Using PBE in Quantum ESPRESSO, candidates from 8 crystals of space group P3 are calculated one after another until one has a band gap of 3.8 eV, within 0.2 eV. All crystal structures had first been relaxed with PBEsol. Known mean atomic masses of the candidates:

| candidate | mean atomic mass (u) |
|---|---|
| Ti3GeO8 | 29 |
| Sc2AlGa3PN5 | 36 |
| BaLi2MgAsPO8 | 29 |
| Ta3Nb2CrN6 | 72 |
| Hf3GeO8 | 61 |
| Si3GeO8 | 24 |
| ZrHf4Ta5Si6 | 117 |
| GeSn3O8 | 46 |

Among crystals of space group P3, a higher mean atomic mass has mostly gone with a smaller band gap in earlier results, and the choice follows this. The search starts with Si3GeO8, which gives 4.7 eV. That is too high, so a crystal with a higher mean atomic mass is next: Sc2AlGa3PN5, at 36 u. It gives 2.4 eV. The result falls short, so the search moves to a lower mean atomic mass: Ti3GeO8 (29 u) yields 3.7 eV. That matches the target of 3.8 eV, so this is the crystal sought. The search ends after three runs.